### Selecting among films with (001) faces a crystal with a chosen ionisation energy

The task is to find, among 12 films with (001) faces, a crystal whose ionisation energy is 6.41 eV, allowing a deviation of 0.08 eV. We calculate the candidates one after another with PBE in VASP. The table below lists the mean nearest-neighbour distance of each candidate, as known from earlier calculations.

| candidate | crystal structure | film | mean nearest-neighbour distance (Å) |
|---|---|---|---|
| PbTe(001) | rock salt | 13.1 Å | 3.0896 |
| LuN(001) | rock salt | 14.3 Å | 2.3197 |
| ScAlO3(001) | C2/m | 19.2 Å | 1.9323 |
| LaLuO3(001) | Pnma | 5.8 Å | 2.1745 |
| CoSbS(001) | P2_13 | 5.8 Å | 2.2841 |
| CaO(001) | rock salt | 9.7 Å | 2.3684 |
| SnSe2(001) | Fd-3m | 11.1 Å | 2.6941 |
| MoSBr(001) | F-43m | 15.1 Å | 2.4792 |
| VMnO4(001) | P2_1/c | 7.3 Å | 1.7994 |
| Hf3Ti2O10(001) | – | 8 Å, Ti at the surface | 1.9393 |
| TiO2(001) | P4_2/mnm | 8.9 Å | 1.8083 |
| AgCl(001) | rock salt | 11.2 Å | 2.7712 |

To choose among the candidates, we can draw on earlier results for films with (001) faces. In these, crystals with a larger mean nearest-neighbour distance mostly have a lower ionisation energy.

The first candidate is Hf3Ti2O10(001), with a calculated ionisation energy of 6.15 eV.

The result lies below the target. We therefore turn to TiO2(001), which has a smaller mean nearest-neighbour distance of 1.8083 Å, and obtain 6.39 eV.

This is the crystal we were looking for, and the search ends here after two runs.